Using PBEsol in VASP, we searched for the pressure at which Al4C3 (R-3m) has a lattice parameter c of 24.5968 Å, within 0.0200 Å. Only 0, 2, 4 and 8 GPa are available as settings for the runs.

A first calculation at 2 GPa yields 24.8831 Å.
The current result is too high. Because pressure usually shortens the lattice parameters, the search moved to 4 GPa, which gave 24.7846 Å.
A straight line through the last two runs reaches the target at about 7.8 GPa. The nearest available setting is 8 GPa, which gives 24.6005 Å.
This meets the target within the tolerance. The search required three runs.